Target band gap of LiZnP (half-Heusler): search over pressure

At which pressure does the band gap of LiZnP (half-Heusler) reach 0.95 eV, within 0.01 eV? This is determined by calculations with PBEsol in Quantum ESPRESSO. No settings other than 0, 3, 6, 9 and 12 GPa were considered in the calculations.

The search is started at 6 GPa, where 1.01 eV is obtained. The value is too high. Since one run does not show which way to go, a second run is made at 3 GPa. It gives 1.07 eV. A linear estimate through the last two results gives about 9.0 GPa. The closest available setting, 9 GPa, is used next and yields 0.96 eV. The deviation from the target is within the tolerance. The search was therefore closed.